Among 11 crystals that contain tantalum, a crystal is sought whose formation energy is -0.13 eV/atom, to within 0.03 eV/atom. For this purpose the formation energy is calculated candidate by candidate with PET-OMat-S using UPET.

The mean nearest-neighbour distance of each candidate is known from earlier calculations and is listed in the table below.

```
candidate  structure  mean nearest-neighbour distance (Å)
TaMnSi4         C2/m                               2.5566
Ta4GeC3        P-43m                               2.1637
TiTaN           P3m1                               2.1338
TaW2Mo          Cmm2                               2.7443
Ta2N            R-3m                               2.1897
TaNb2Ru9       P-3m1                               2.7554
TaAl3         I4/mmm                               2.7331
Ta4NbCrC4       C2/m                               2.1553
TiTaAl4         Amm2                               2.7266
Ta4MoC5         R-3m                               2.2203
TaNb       CsCl type                               2.8736
```

The choice is guided by a trend seen in earlier results for crystals that contain tantalum: among them, a larger mean nearest-neighbour distance mostly goes with a higher formation energy. A value of -0.34 eV/atom results for TaMnSi4, the first candidate. To raise the result, a crystal with a larger mean nearest-neighbour distance is required, and TiTaAl4, with 2.7266 Å, is selected. It gives -0.34 eV/atom. The value is too low. The next candidate is therefore TaNb, whose mean nearest-neighbour distance is larger, at 2.8736 Å, and for which 0.00 eV/atom is obtained. A linear estimate from the last two results puts the target at a mean nearest-neighbour distance of about 2.8174 Å. The closest remaining candidate is TaNb2Ru9 (2.7554 Å), for which -0.13 eV/atom is obtained. With this, the crystal that was sought has been found.